The density of Bi4PClO4 (C2/m) depends on the biaxial strain in the (001) plane, and MACE-MPA-0 runs in MACE are used to find where it reaches 8.022 g/cm³, within 0.010 g/cm³. The set of permitted settings is limited to -3, -2, -1 and 0 %.

Starting at 0 %, the run returns 7.929 g/cm³. −1 % is chosen next because the value is too low and stretching a crystal usually lowers its density. The calculation returns 8.028 g/cm³.

The result matches the target 8.022 g/cm³ within the tolerance, so no further runs are needed. Exactly 8.022 g/cm³ would follow at about −0.94 %, by interpolation between the runs.